Here it is shown how one of 12 crystals that contain sulfur can be found with a band gap within 0.20 eV of 5.00 eV. Each calculation is made with GLLB-SC in GPAW and covers a single candidate. For the relaxation of the crystal structures, which was done before these calculations, PBEsol had been used.

Each candidate has a known mean atomic mass, and these values are listed in the following table.

```
candidate,structure,mean atomic mass (u)
Cd2SeS,R3m,83.96
Mg4Te2SeS,Pm,57.93
ZnS,P6_3mc,48.72
Cs2CdS2O6,R-3m,48.94
LiYS2,R-3m,39.99
Cd6Te3Se2S,P3m1,103.94
CdS,rock salt,72.23
RbYS2,R-3m,59.62
Be3CdSeS3,P3m1,39.32
Cd3TeSeS,Pmm2,95.98
Mg3CdS4,P-43m,39.20
BeCd2HgS4,Pmm2,70.33
```

Earlier results for crystals that contain sulfur show that those with a higher mean atomic mass mostly have a smaller band gap. This is used to guide the choice of the next candidate. The calculation is first made for RbYS2, giving 4.45 eV. This result is too low, so a crystal with a lower mean atomic mass is chosen next: ZnS, whose mean atomic mass is 48.72 u. It gives 3.79 eV. The rule of thumb does not hold for ZnS: its result has moved away from the target. Other factors besides mean atomic mass must play a part, and the search is continued. A lower mean atomic mass should bring the value up, so Mg3CdS4 is chosen, with 39.20 u. Its result is 4.90 eV. Since the result is close enough to the target, 5.00 eV, this crystal is taken as the answer.